The task is to find which of 13 crystals of three elements has a density of 11.0 g/cm³, give or take 0.3 g/cm³. Each candidate is calculated in turn with r2SCAN, using VASP.

To guide the choice, the table below gives the mean atomic mass of each candidate, which is known in advance.

```
candidate         structure  mean atomic mass (u)
NbAlN2                 R-3m                 36.98
VPbO3      cubic perovskite                 61.23
K2MoO4                 C2/m                 34.02
Zr4CN3                Pm-3m                 52.37
In5As4N                 R3m                 88.78
Ta2RuOs                Imm2                163.30
LiBiO3                  R3c                 52.78
SiGeO4                P-6m2                 27.45
Li3YBr6               Fm-3m                 58.91
Co6NiRu                Pmm2                 64.17
WSiGe                  Cmcm                 94.85
TaWO4                Pmn2_1                 71.46
MgZrO3                   Cm                 32.71
```

Earlier results for crystals of three elements show that those with a higher mean atomic mass mostly have a higher density as well. This trend guides the choice among the candidates.

Starting with LiBiO3, we find a density of 7.5 g/cm³. Too low, so we move to a higher mean atomic mass. The choice is In5As4N, whose mean atomic mass is 88.78 u, and its result is 5.7 g/cm³. The rule of thumb does not hold for In5As4N, whose result moved away from the target. Other things besides the mean atomic mass matter, so the search continues. Since the value falls short, the search moves to Ta2RuOs, whose mean atomic mass of 163.30 u is higher. It gives 16.9 g/cm³. To bring the value down toward the target, we take WSiGe, with a lower mean atomic mass of 94.85 u. Its result is 11.1 g/cm³. This result is within the tolerance, and so this crystal is the answer to the search.